Progress on finding a wanted minimum direct gap among crystals that contain tin

We calculate the minimum direct gap of 11 crystals that contain tin one by one with PBEsol in GPAW 26.7.0 with local orbitals until one reaches 1.661 eV within 0.090 eV. Each candidate comes with a known mean atomic mass, listed below.

<table>
<tr><th>candidate</th><th>structure</th><th>mean atomic mass (u)</th></tr>
<tr><td>SnCO4</td><td>Cc</td><td>32.5</td></tr>
<tr><td>SnTeO4</td><td>Cmmm</td><td>51.7</td></tr>
<tr><td>SiSn</td><td>P6_3mc</td><td>73.4</td></tr>
<tr><td>ZrSnSe4</td><td>I-4</td><td>87.6</td></tr>
<tr><td>SiSn</td><td>I2_12_12_1</td><td>73.4</td></tr>
<tr><td>TiSnPb2O6</td><td>P4/mmm</td><td>67.7</td></tr>
<tr><td>CdSnS2</td><td>P3m1</td><td>73.8</td></tr>
<tr><td>Sn3TeSe5</td><td>P31m</td><td>97.6</td></tr>
<tr><td>TiSn3O8</td><td>C2/m</td><td>44.3</td></tr>
<tr><td>Si3SnO8</td><td>P3</td><td>27.6</td></tr>
<tr><td>WSnO5</td><td>I4mm</td><td>54.6</td></tr>
</table>

The choice follows a trend from earlier results for crystals that contain tin: where the mean atomic mass is higher, the minimum direct gap is mostly smaller. The first candidate is SiSn (I2_12_12_1), and its minimum direct gap comes out at 0.232 eV. We are below the target and move to a lower mean atomic mass: TiSn3O8, at 44.3 u, yields 1.917 eV. By linear estimate from the last two results, the target lies near a mean atomic mass of 48.7 u. The closest remaining candidate, SnTeO4 at 51.7 u, gives 1.667 eV. With this result the crystal matches 1.661 eV, and the search stops after three runs.